Target elastic constant C11 among crystals that contain zinc

This page records a search among 11 crystals that contain zinc for an elastic constant C11 of 175.99 GPa, with a tolerance of 7.00 GPa. Each candidate is calculated in turn with PET-OMat-S in UPET.

From previous calculations, the volume per atom of each candidate is as follows.

```
candidate,volume per atom (Å³)
ZnCr4Ga (P4/nmm),12.8
SrZnGaPt (R3m),23.2
MnZnF6 (Fm-3m),14.5
ZnCd3Te2Se2 (P3m1),31.4
ZnNiC2O6 (R-3),9.6
Li2NbZnO4 (P-6m2),11.5
Mn6ZnGeC2 (P4/mmm),11.1
LiLu2ZnIn2 (P-6m2),22.1
Zn5Te4Se (R3m),28.4
Zn2TeS (R3m),24.8
Mg3Zn3SeS5 (P3m1),22.2
```

For crystals that contain zinc, previous results suggest that the elastic constant C11 is usually lower when the volume per atom is larger. This steers the search.

A first calculation, for LiLu2ZnIn2, yields an elastic constant C11 of 101.61 GPa.

The value falls short of the target, which points to a smaller volume per atom. The next candidate is MnZnF6, with 14.5 Å³, giving 178.71 GPa.

This crystal is the one sought, which ends the search after two runs.